Looking through crystals that contain aluminium for the right band gap

Which of these 16 crystals that contain aluminium has a band gap of 7.531 eV, within 0.100 eV? I calculated the band gap one candidate at a time with PBE in VASP. Here is the mean nearest-neighbour distance for each candidate, taken from earlier calculations.

```
candidate     structure  mean nearest-neighbour distance (Å)
Al3InSb4          P-43m                                2.725
Al2GaIn5P8         Amm2                                2.448
AlF3               R-3c                                1.822
AlGa3InAs5         Imm2                                2.510
Al5SbAs3P          Imm2                                2.486
Al5Co2Rh3          C2/m                                2.513
AlGa4In3O12          R3                                1.980
AlIr          CsCl type                                2.612
YSc4Al2N7          C2/m                                2.175
Al2Ga2SbAs3        Fmm2                                2.510
Zn3AlPt3Ge         Amm2                                2.612
Al4AsPS3          P-6m2                                2.430
AlNi2As          Pmc2_1                                2.365
Ti2AlC         P6_3/mmc                                2.305
Al2In3SbAs4         R3m                                2.602
ScAl3Ga2B2N8         Cm                                1.741
```

Earlier results for crystals that contain aluminium show that those with a larger mean nearest-neighbour distance mostly have a smaller band gap. That guides which candidate to try.

1. Starting with Al3InSb4, the calculated band gap is 0.780 eV.
2. That's too low, so next is a crystal with a smaller mean nearest-neighbour distance: AlF3, at 1.822 Å. It gives 7.558 eV.

That is the one. Finished after two runs.